## Finding the share of S replaced by Se that gives CdS (rock salt) a chosen bulk modulus

The share of S replaced by Se is varied for CdS (rock salt). The aim is a bulk modulus of 68.2 GPa, with a tolerance of 0.7 GPa. MACE 0.3.16 computes each run with MACE-MPA-0. The search is limited to the settings 0, 25, 50, 75 and 100 %.

First run: at 0 %, the value is 71.2 GPa. An extreme setting was tried first. The value there is too high. Only one direction is left open. Setting 25 % is run next. It yields 67.9 GPa.

This matches the target of 68.2 GPa within the tolerance. The search ends after two runs. Interpolated between runs, the exact target of 68.2 GPa lies near 22.7 %.